For Zr2CN (R-3m), the biaxial strain in the (0001) plane is varied until the density is within 0.01 g/cm³ of 6.75 g/cm³. The runs use SevenNet-0 in SevenNet. Only the following settings can be computed: 0, +0.5, +1 and +1.5 %.

The search begins at 0 %, which gives 6.79 g/cm³. The next run uses +1 % and gives 6.72 g/cm³. It was chosen because the value so far is too high and stretching a crystal usually lowers its density. A straight line through the last two runs reaches the target at about +0.57 %. The nearest available setting is +0.5 %, which gives 6.75 g/cm³. This run is within the tolerance. No further settings are tried.